**Biaxial strain in the (001) plane required for a specified product of resistivity and mean free path in Ir (fcc)**

The task is to determine the biaxial strain in the (001) plane that brings the product of resistivity and mean free path of Ir (fcc) to 3.652 ×10⁻¹⁶ Ω m² within 0.006 ×10⁻¹⁶ Ω m². All runs use PBE in SIESTA. The set of permitted settings is -1.5, 0, +1.5 and +3 %. Runs outside this set are not possible.

The search starts at 0 %, which gives 3.744 ×10⁻¹⁶ Ω m². With the value too high and no direction yet known, the next setting is +3 %. Result: 3.779 ×10⁻¹⁶ Ω m².

The result moved away from the target, so the search reverses to -1.5 %, which gives 3.655 ×10⁻¹⁶ Ω m². The target of 3.652 ×10⁻¹⁶ Ω m² is met within tolerance, and the search stops here.